Target: a mean nearest-neighbour distance of 2.774 Å within 0.008 Å, among 11 crystals with the Heusler structure. Each candidate was calculated individually with SevenNet-l3i5 using SevenNet.

The candidates and their known values of mean atomic mass are given in the table below.

| candidate | mean atomic mass (u) |
|---|---|
| VFeRu2 | 77 |
| CdFe2Ru | 81 |
| Ni2AgSn | 86 |
| LiPd2Ge | 73 |
| Ni2AuSn | 108 |
| TaRu2Sn | 125 |
| TlFeCo2 | 95 |
| Ta2IrW | 184 |
| LuInAu2 | 171 |
| Ni2CuSn | 75 |
| ScZn2Au | 93 |

Earlier results for crystals with the Heusler structure show that those with a higher mean atomic mass mostly have a larger mean nearest-neighbour distance. This trend guided the choice of candidates.

The search starts with VFeRu2, which gives 2.600 Å. This is below the target, so a crystal with a higher mean atomic mass was chosen next: TaRu2Sn, whose mean atomic mass is 125 u. It gives 2.771 Å. With this result within the tolerance, the search is complete. It required two runs.